For Kr (fcc), which pressure brings the refractive index at 589 nm to 1.65, give or take 0.02? We find out by running LDA in Elk. The structures used here had already been relaxed with HSE06+D3. Keep in mind that the runs are limited to 0, 2, 4, 6 and 8 GPa.

We start at 0 GPa and get 1.43.

We started at the edge of the range and landed too low. From here the search can only go one way, so we try 4 GPa. This gives 1.66. That meets the target, so we stop after two runs.